### Search over strain along [001] under uniaxial stress for a wanted maximum zone-centre phonon frequency without LO shift of SrS (rock salt)

Which strain along [001] under uniaxial stress gives SrS (rock salt) a maximum zone-centre phonon frequency without LO shift of 196.18 cm⁻¹ within 0.40 cm⁻¹? Runs with PET-MAD-S 1.6 in UPET answer this. Only the settings 0, +1, +2 and +3 % are available for runs.

Run 1 at 0 %: 188.00 cm⁻¹. The first run used the extreme setting, and its value was too low, so only settings on one side remain. Next is +1 %, giving 191.24 cm⁻¹. Moving further the same way, to +2 %, gives 193.85 cm⁻¹. By a straight line through the last two runs, the target lies at about +2.9 %. Run at +3 %, the nearest available: 196.27 cm⁻¹. The search is complete after four runs, as this result lies within tolerance.